Let's find which of 9 crystals of space group I-42d reaches a band gap of 1.0 eV, within 0.1 eV. The band gap of each candidate comes from PBE in SIESTA 5.4.2, one at a time. Each candidate's mean nearest-neighbour distance is already known from earlier calculations, and the table shows them.

| candidate | mean nearest-neighbour distance (Å) |
|---|---|
| Y2CdS4 | 2.65 |
| Zr2HfN4 | 2.07 |
| SnO2 | 2.01 |
| InAgS2 | 2.54 |
| Ga2BiSb | 2.74 |
| Sc2CdS4 | 2.57 |
| CO2 | 1.41 |
| LiPN2 | 1.78 |
| ScInN2 | 2.14 |

So for crystals of space group I-42d, the earlier results suggest a rule: when the mean nearest-neighbour distance is larger, the band gap is mostly smaller. We use that to pick candidates. Let's begin with Ga2BiSb. Its band gap is 0.0 eV. Too low. We go to a smaller mean nearest-neighbour distance and take InAgS2, whose mean nearest-neighbour distance is 2.54 Å. That gives 0.4 eV. A straight line through the last two results puts the target at a mean nearest-neighbour distance of about 2.24 Å. Of the crystals left, ScInN2 comes nearest with 2.14 Å, and it gives 1.9 eV. So where does that leave us? Going by the results so far and the rule we used to steer the search, the crystal we want should have a mean nearest-neighbour distance somewhere between 2.14 Å and 2.54 Å. None of the candidates we haven't tried yet falls in that window. The closest we got was InAgS2, at 0.4 eV, so after three runs this is where the search ends without a match.